### Search among crystals that contain yttrium for a target formation energy

Question: which of 11 crystals that contain yttrium has a formation energy of -0.32 eV/atom, within 0.06 eV/atom? The formation energy is calculated with PBE in VASP, one candidate at a time. The mean atomic mass is known for all candidates and is given here.

| candidate | mean atomic mass (u) |
|---|---|
| YIn2N3 (Immm) | 60.1 |
| YFe4Si2 (Pmn2_1) | 52.6 |
| LiYTe2 (R3m) | 87.8 |
| YSc2N3 (P2_1/m) | 36.8 |
| YAl2N3 (Immm) | 30.8 |
| YGa2N3 (Immm) | 45.1 |
| Y6ScInN8 (C2/m) | 50.3 |
| Y2HfNbO7 (Cm) | 51.0 |
| YZr3 (Cu3Au type) | 90.6 |
| Y6InCo2 (Immm) | 85.1 |
| Y3Ga8Ni3 (Cm) | 71.5 |

Trend for crystals that contain yttrium: higher mean atomic mass, mostly higher formation energy. Used to guide the search.

Run 1 is YSc2N3. Its formation energy comes out as -1.81 eV/atom. Too low. Next is a crystal with a higher mean atomic mass, Y3Ga8Ni3 at 71.5 u. Result: -0.57 eV/atom. By a straight line through the two latest results, the target lies near a mean atomic mass of 78.5 u. Y6InCo2 is closest among the rest, at 85.1 u, and gives -0.28 eV/atom. That matches -0.32 eV/atom. Search done after three runs.